Screening of crystals of two elements for a set density

Among 11 crystals of two elements, a crystal with a density of 8.161 g/cm³, within 0.500 g/cm³, is sought. Each density comes from an r2SCAN calculation in the unnamed plane-wave code, done one candidate after another. The table lists the mean atomic mass of each candidate, which is already known.

| candidate | structure | mean atomic mass (u) |
|---|---|---|
| AlS | Pnnm | 29.52 |
| Pt2Si | P-62m | 139.41 |
| BaAl4 | I4/mmm | 49.05 |
| Ni7Cu | Fm-3m | 59.30 |
| AlAg | Pmmn | 67.43 |
| LaIn3 | Cu3Au type | 120.84 |
| HfZn2 | cubic Laves | 103.08 |
| Cu2Ir | CdI2 type | 106.44 |
| Cu4W | I4/m | 87.60 |
| Si3Sn | P2_1/m | 50.74 |
| CuPt | Pmmn | 129.31 |

In earlier results for crystals of two elements, crystals with a higher mean atomic mass mostly show a higher density, and the candidates are chosen accordingly.

The first candidate is Pt2Si, with a density of 15.893 g/cm³. Cu4W follows, as its mean atomic mass of 87.60 u is lower and the last result was too high. The result is 11.735 g/cm³. From a linear estimate through the last two results, the target lies near a mean atomic mass of 43.07 u. The closest remaining candidate is BaAl4, at 49.05 u, giving 3.446 g/cm³. A straight line through the last two results puts the target at a mean atomic mass of about 70.98 u. Of those left, AlAg comes nearest (67.43 u), and it gives 6.859 g/cm³. After four runs, no crystal matching the target of 8.161 g/cm³ was found. The results and the search rule place the required mean atomic mass between 67.43 u and 87.60 u. No remaining candidate lies in this interval. Closest so far: AlAg, with 6.859 g/cm³.